# Target gap between filled and empty levels within point defects in crystals that contain vanadium

This search covers 10 point defects in crystals that contain vanadium. It seeks a gap between filled and empty levels of 0.56 eV (tolerance 0.03 eV) and calculates it with r2SCAN in the unnamed code for one candidate at a time.

Candidates and their change in volume per atom, known from earlier calculations:

```json
[
  {"candidate": "VCoSi", "crystal structure": "half-Heusler", "defect": "Fe-doped, cell of 48 atoms", "change in volume (%)": 0.12},
  {"candidate": "ScV2AgO7", "crystal structure": "C2", "defect": "W-doped, cell of 33 atoms", "change in volume (%)": 0.51},
  {"candidate": "LaVO4", "crystal structure": "I4_1/amd", "defect": "Ti-doped, cell of 36 atoms", "change in volume (%)": 0.75},
  {"candidate": "VCr2AlO6", "crystal structure": "R3", "defect": "Si-doped, cell of 40 atoms", "change in volume (%)": -0.18},
  {"candidate": "VAg3Te4", "crystal structure": "P-43m", "defect": "25% Bi", "change in volume (%)": -0.94},
  {"candidate": "LiVMnO4", "crystal structure": "Cmcm", "defect": "6.25% N", "change in volume (%)": -1.50},
  {"candidate": "CaVO2", "crystal structure": "C2/m", "defect": "Ti-doped, cell of 32 atoms", "change in volume (%)": 0.25},
  {"candidate": "Ta3VO10", "crystal structure": "Amm2", "defect": "Mo-doped, cell of 42 atoms", "change in volume (%)": 1.90},
  {"candidate": "TaNb2VO10", "crystal structure": "Amm2", "defect": "25% Ti", "change in volume (%)": 0.74},
  {"candidate": "MgVO2", "crystal structure": "C2/m", "defect": "Sr-doped, cell of 32 atoms", "change in volume (%)": 5.00}
]
```

Earlier results for point defects in crystals that contain vanadium show that those with a larger change in volume per atom mostly have a larger gap between filled and empty levels. This guides the choice here.

The search starts with Ti-doped CaVO2, which gives 0.45 eV.

That is too low, so a crystal with a larger change in volume per atom is next: TaNb2VO10 with 25% Ti, at 0.74 %. It gives 0.54 eV.

This crystal is the one looked for, found after two runs.